The aim is to find, among 11 crystals that contain gallium, one with a maximum zone-centre phonon frequency without LO shift of 649.3 cm⁻¹ (tolerance 20.0 cm⁻¹). Candidates are calculated one by one using PBEsol in Quantum ESPRESSO.

The candidates and their bulk moduli, as obtained in earlier calculations, are as follows:

```
candidate          bulk modulus (GPa)
AlGa2N3 (I-4m2)                193.97
GaBP2 (R3m)                    111.82
GaInAg2O4 (P-3m1)              136.39
AlGaInP3 (Imm2)                 79.40
GaAl3As4 (P-43m)                71.76
GaAs (wurtzite)                 69.48
Ga3P2N (P3m1)                   98.85
AlGaIn2O6 (P-6m2)              191.60
GaIn3P4 (P-43m)                 71.41
ScGaCu2 (Heusler)              123.58
AlGa2SbP2 (Cm)                  72.13
```

Earlier work on crystals that contain gallium suggests that their bulk moduli and maximum zone-centre phonon frequencies without LO shift mostly rise together, a higher bulk modulus going with a higher maximum zone-centre phonon frequency without LO shift. That guided the selection here. The first candidate is Ga3P2N, with a maximum zone-centre phonon frequency without LO shift of 571.4 cm⁻¹. As the result falls short of the target, the next candidate has a higher bulk modulus. ScGaCu2 (123.58 GPa) yields 265.1 cm⁻¹. Contrary to the rule of thumb, ScGaCu2 ended up further from the target. Evidently bulk modulus is not all that counts. The search goes on. To bring the value up, a candidate with a higher bulk modulus is needed. AlGa2N3, whose bulk modulus is 193.97 GPa, gives 735.0 cm⁻¹. Taking the last two results as points on a straight line places the target at a bulk modulus near 181.13 GPa. With 191.60 GPa, AlGaIn2O6 is the nearest remaining candidate. It gives 717.7 cm⁻¹. To bring the value down, a candidate with a lower bulk modulus is needed. GaInAg2O4, whose bulk modulus is 136.39 GPa, gives 659.9 cm⁻¹. The search ends with this crystal, whose result is within the tolerance.